### Searching crystals that contain lanthanum for a given band gap

I wanted one of 11 crystals that contain lanthanum with a band gap of 3.67 eV, within 0.10 eV. The candidates were calculated one by one with PBEsol in CP2K. These are the formation energy values from earlier calculations, one per candidate:

```
candidate   structure  formation energy (eV/atom)
La2Ti2O7        Fd-3m                     -3.3380
LaLuGa2O6      P4/mmm                     -2.5117
La3TiAl2O9       Cmmm                     -3.2952
La2ZnSnO6      P4/mmm                     -2.2892
LaLuO3           C2/m                     -3.4442
LaFe2BiO6         R32                     -1.7990
LaMg2Pd9         R-3m                     -0.4580
LaIn2BiO6       P-3m1                     -1.8803
La2Ti2O7       Cmc2_1                     -3.3965
LaSe        rock salt                     -1.9849
LaAlGe          P-6m2                     -0.7121
```

Earlier results for crystals that contain lanthanum show that a higher formation energy mostly goes with a smaller band gap, so that's a useful guide for picking the next candidate.

The first calculation is for LaAlGe. It gives 0.00 eV.

That's too low, so next is a crystal with a lower formation energy: La2Ti2O7 (Fd-3m), at -3.3380 eV/atom. It gives 2.85 eV.

Too low. Moving to a lower formation energy, the next candidate is LaLuO3 (-3.4442 eV/atom), which gives 3.73 eV.

It's within the tolerance, so this is the one. Total: three runs.